# The share of S replaced by Te at which InS (single layer) reaches a given band gap

This part of the data set asks at which share of S replaced by Te the band gap of InS (single layer) reaches 1.329 eV, within 0.030 eV. The answer comes from calculations with PBEsol in VASP 6.6.1. The settings covered by the runs are 0, 25, 50, 75 and 100 %. No other settings can be checked with this data.

The first run, at 0 %, gives 2.011 eV. The first run used a setting at one end of the available range, and its value came out too high. Only settings on one side of it remain, so the next run uses 50 %. It gives 1.606 eV. Following a straight line through the two most recent runs, the target would be met at roughly 84 %. At 75 %, the nearest setting, the result is 1.428 eV. Drawing a straight line through the last two results puts the target near 89 %. The closest setting that can be used is 100 %, and it gives 1.254 eV. No available setting gives a result close enough to 1.329 eV. The target lies between the results of two neighbouring settings, 75 % and 100 %, and neither is within the tolerance. 100 % comes closest, with 1.254 eV. On a straight line between the two results, the target falls at about 89 %.